## Matching a desired band gap within crystals that contain silicon

A crystal with a band gap of 6.2 eV, within 0.2 eV, is sought among 11 crystals that contain silicon. One candidate at a time is calculated with WC in PySCF. All crystal structures had previously been relaxed using PBE. The mean atomic mass of each candidate is already known and is listed below.

```
candidate    structure  mean atomic mass (u)
Si7Ge3              Cm                  41.4
Si3Ge4Sn         P-43m                  61.7
SiSn         rock salt                  73.4
SiGe4Sn3         P-43m                  84.3
Si2SnO6             C2                  30.1
SiO2            P6_422                  20.0
SiSn         CsCl type                  73.4
Pd2Ir2SiGe        P3m1                 116.3
ZrSiO4           F-43m                  30.6
Ti3Co3Si2Ge        P-6                  49.9
TiSiC2            P3m1                  25.0
```

Among crystals that contain silicon, a higher mean atomic mass mostly goes with a smaller band gap. This is known from earlier results. We use it to choose the next candidate. Candidate 1 is SiSn (CsCl type). Its band gap is 0.0 eV. Too low a result calls for a lower mean atomic mass. The candidate SiO2, at 20.0 u, gives 6.1 eV. This value is within the tolerance. The search ends with this crystal, after two runs.